Finding a crystal with a given mean nearest-neighbour distance among crystals of space group I4/mmm

The aim of this search is to find which of 12 crystals of space group I4/mmm has a mean nearest-neighbour distance of 2.124 Å, within 0.030 Å. The mean nearest-neighbour distance is calculated with PBEsol in VASP 6.6.1 for one candidate at a time.

The table below lists the candidates together with their mean atomic mass, which is already known.

| candidate | mean atomic mass (u) |
|---|---|
| BaBe2P2 | 43.5 |
| CsLi2CuO2 | 40.4 |
| CrNi3 | 57.0 |
| NbMo2 | 94.9 |
| TiAl4Cu | 36.6 |
| Mg2ZnO3 | 27.0 |
| TaNiGe2 | 96.2 |
| SrRh2Ge2 | 87.7 |
| Al6Co | 31.5 |
| Co3Ni2Si10 | 38.3 |
| La2Bi | 162.3 |
| Ag5Au4 | 147.5 |

Earlier results suggest a useful rule for crystals of space group I4/mmm: where the mean atomic mass is higher, the mean nearest-neighbour distance is mostly larger as well. The search followed this rule in choosing candidates. Starting with CrNi3, the calculated mean nearest-neighbour distance is 2.443 Å. With the result too high, Mg2ZnO3 is chosen next for its lower mean atomic mass of 27.0 u. It gives 2.105 Å. The result agrees with the target of 2.124 Å within the tolerance, and the search among the crystals ends here.